Target volume per atom in crystals that contain oxygen

Using revPBE+D3(BJ) in CP2K, the volume per atom is calculated for candidates from 13 crystals that contain oxygen in turn until one lies within 0.700 Å³ of 25.474 Å³. For each candidate, the mean atomic mass is available in advance:

| candidate | mean atomic mass (u) |
|---|---|
| RbAgO (P4/nmm) | 70 |
| Ca5ZnO6 (P2/m) | 30 |
| CaO (rock salt) | 28 |
| Al2O3 (Cmcm) | 20 |
| In2Ge2O7 (C2/m) | 44 |
| Ca12BiSb3P2O3 (Fmm2) | 55 |
| CeO2 (fluorite) | 57 |
| MgZn4O5 (R3m) | 37 |
| PbO (Pbcm) | 112 |
| Al2O3 (C2/m) | 20 |
| SiGeO4 (P6_3mc) | 27 |
| Ba2CaPbO (P4/mmm) | 108 |
| GeSn3O8 (C222) | 46 |

Earlier results for crystals that contain oxygen show that those with a higher mean atomic mass mostly have a larger volume per atom. This guides the choice of the next candidate. For the first candidate, Al2O3 (Cmcm), the volume per atom comes out as 8.059 Å³. Below target. Next is Ba2CaPbO, chosen for its higher mean atomic mass (108 u), with the result 30.195 Å³. The result is too high, so the next candidate has a lower mean atomic mass: RbAgO, at 70 u. It gives 25.943 Å³. This crystal meets the target, which ends the search.